Goal: find one of 10 crystals that contain nitrogen with a shear modulus of 49 GPa, within 5 GPa. Candidates are calculated one by one with r2SCAN in VASP.

Earlier calculations give the formation energy of every candidate. The values are listed below.

```
candidate          formation energy (eV/atom)
Ca6SiBiN2 (Fm-3m)                       -0.98
BaTaNO2 (P4/mmm)                        -2.62
LaN (rock salt)                         -1.59
Hf2SiN4 (spinel)                        -1.51
PaN (NiAs type)                         -1.33
AlIn3As3N (P3m1)                        -0.22
TiN (WC type)                           -1.64
CaTaNO2 (P4/mmm)                        -2.56
HfN (zinc blende)                       -1.73
Sc3InN4 (C2/m)                          -1.62
```

The choice follows a trend seen in earlier results for crystals that contain nitrogen. When the formation energy is higher, the shear modulus is mostly lower.

First we calculate AlIn3As3N. The shear modulus is 31 GPa. This falls short. The next candidate, Ca6SiBiN2, has a lower formation energy of -0.98 eV/atom. Its result is 47 GPa. This is the crystal the search looked for.